We want to find the biaxial strain in the (001) plane at which Hf2TiMoSi4 (Pm) has a density of states near the Fermi level of 0.509 states/eV per atom, to within 0.004 states/eV per atom. The calculations are done with WC in SIESTA. Before these calculations, all structures were relaxed with r2SCAN. The runs can only be carried out at the following settings: -2, -1, 0, +1 and +2 %.

The starting point is 0 %, with a result of 0.533 states/eV per atom.

This is too high, and one point alone does not tell us which way to move. The second run, at +2 %, gives 0.602 states/eV per atom.

From a linear estimate through the two most recent runs, the target should lie at about −0.7 %. The next run is at −1 %, the nearest available setting, and gives 0.508 states/eV per atom.

With this, the target of 0.509 states/eV per atom is met within the tolerance, and the search stops.

The table that follows records each run in turn, in the order of execution.

\begin{tabular}{lr}
\hline
strain (\%) & DOS within 0.2 eV of the Fermi level (states/eV per atom) \\
\hline
0 & 0.533 \\
2 & 0.602 \\
-1 & 0.508 \\
\hline
\end{tabular}